Target for this series: a static permittivity of 153.2 for CaTi2PbO6 (P4mm), within 20.0, by adjusting the pressure. Calculations are done with PBE in VASP 6.6.1. Calculations could be carried out only at the following settings: 0, 2.5, 5 and 7.5 GPa.

The first run, at 0 GPa, gave 31.3. Because the first run was made at the extreme setting and its result was too low, the search can proceed in one direction only. The run at 2.5 GPa followed and gave 78.4.

A linear estimate from the last two results places the target near 6.5 GPa. The run at 7.5 GPa, the closest setting available, gave 343.3. According to a linear estimate based on the last two runs, the target lies at about 3.9 GPa. The nearest possible setting is 5 GPa, and it gave 165.6. The target is thus met within the tolerance, and the search concludes.

A complete record of the runs, arranged in the order in which they were performed, is given below.

| pressure (GPa) | static relative permittivity |
|---|---|
| 0 | 31.3 |
| 2.5 | 78.4 |
| 7.5 | 343.3 |
| 5 | 165.6 |